Task: find the strain along [100] under uniaxial stress at which the mean nearest-neighbour distance of SrI2 (Pnma) reaches 3.3292 Å, within 0.0007 Å. Each trial is a PET-MAD-S 1.6 calculation in UPET 0.3.1. For this exercise, the available settings are limited to -1.5, -0.75, 0, +0.75 and +1.5 %.

A first calculation at 0 % yields 3.3312 Å. With the result above the target and only one run done, the direction is unclear. A run at -1.5 % gives 3.3389 Å. The last step went the wrong way, so the next run is at +0.75 %, on the other side. It gives 3.3276 Å. No setting meets the tolerance. The target of 3.3292 Å lies between the results for 0 % and +0.75 %, two neighbouring settings, but neither is close enough. The closer one is +0.75 %, with 3.3276 Å. A straight line between the two results reaches 3.3292 Å at about +0.42 %.